Which of these 10 crystals of space group P-6m2 that contain germanium has a maximum zone-centre phonon frequency without LO shift of 381.4 cm⁻¹? We accept anything within 7.0 cm⁻¹ and check candidates one by one with PET-OMat-S calculations in UPET.

For every candidate we already know the mean atomic mass, listed below.

```
candidate    mean atomic mass (u)
ZrCo6PtGe5                  77.16
ZrPd6Si3Ge3                 79.38
InNi4Ge                     70.37
HfPd6Si3Ge3                 86.09
Pd3Ge2                      92.90
Co5Ni2SiGe3                 59.82
Pd2Pt2SiGe                 117.29
Zn3Ge3B2C2                  45.97
MgCo6Si3Ge3                 52.31
TiPd6Si3Ge3                 76.04
```

We can use a trend from earlier results: among crystals of space group P-6m2 that contain germanium, when the mean atomic mass goes up, the maximum zone-centre phonon frequency without LO shift mostly goes down. So when the maximum zone-centre phonon frequency without LO shift should be lower, we pick a candidate whose mean atomic mass is higher.

1. Starting with Pd3Ge2, the maximum zone-centre phonon frequency without LO shift is 266.4 cm⁻¹.
2. As the result falls short of the target, InNi4Ge, with a lower mean atomic mass of 70.37 u, is calculated next and gives 287.3 cm⁻¹.
3. This is below the target. The next crystal is MgCo6Si3Ge3, whose mean atomic mass of 52.31 u is lower. It gives 438.6 cm⁻¹.
4. Linearly, the last two results point to a mean atomic mass near 59.14 u. The closest candidate still open is Co5Ni2SiGe3 at 59.82 u, which gives 382.6 cm⁻¹.

This one works: Co5Ni2SiGe3 gives 382.6 cm⁻¹. That makes four runs altogether.